The question was at which thickness of a film with (001) faces the band gap of TiO2 (I4_1/amd) would be 1.842 eV, with a tolerance of 0.020 eV. It was answered by runs with PBE in VASP. Before these calculations, all structures had been relaxed using PBEsol. The available settings were limited to 4.8, 7.2, 9.6 and 12 Å, and no runs were made at other values.

The search began at 7.2 Å, where the calculation gave 1.569 eV. The result fell short of the target, but one run alone did not indicate the direction. A second run at 9.6 Å gave 1.465 eV. That step had been in the wrong direction, and the search turned to 4.8 Å, where the result was 1.852 eV. The result lay within the tolerance around the target of 1.842 eV, so no further run was made.